Calculations with LAK in VASP show at which thickness of a hydrogen-capped film with (111) faces the band gap of Si (diamond) comes to 1.55 eV, within 0.03 eV. A separate relaxation with PBEsol gave the crystal structures used here. The calculations can be done at 6.3, 9.4, 12.6 and 15.7 Å only.

We start at 9.4 Å. The result is 1.71 eV. This is too high. One run does not show which way to go. So a second run is made at 6.3 Å. It gives 2.00 eV.

The direction was wrong. A run at 12.6 Å, on the other side, gives 1.56 eV. This matches the target within the tolerance, so the search ends after three runs.

The table shows the full set of runs in their original order.

| thickness (Å) | band gap (eV) |
|---|---|
| 9.4 | 1.71 |
| 6.3 | 2.00 |
| 12.6 | 1.56 |